The question here is which of 12 crystals that contain boron has a density of 8.0 g/cm³, to within 0.2 g/cm³. I calculated the density of the candidates one after another with PBE, using the unnamed plane-wave code.

The candidates and their known mean atomic masses are shown in the table below.

```
candidate   structure  mean atomic mass (u)
AlGaInBSb4         Cm                    89
VMnB2S6           R-3                    32
Al5BN6           P31m                    19
ScBS2O             Cc                    27
Al3BN4          P-43m                    18
CaSnB2O6          R-3                    28
Ni2B           I4/mcm                    43
Hf3B2        P6_3/mmc                   111
GaBSb2           C2/m                    81
Ba3BAsO3     P6_3/mmc                    68
LuNi2B2C       I4/mmm                    54
BPO4              I-4                    18
```

I chose candidates using a trend seen in earlier results for crystals that contain boron: those with a higher mean atomic mass mostly also have a higher density.

1. I began with LuNi2B2C and found a density of 8.5 g/cm³.
2. That is too high. Moving to a lower mean atomic mass, I calculated Ni2B, whose mean atomic mass is 43 u, and found 8.1 g/cm³.

This matches the target of 8.0 g/cm³ within the tolerance, so the search ended here after two runs.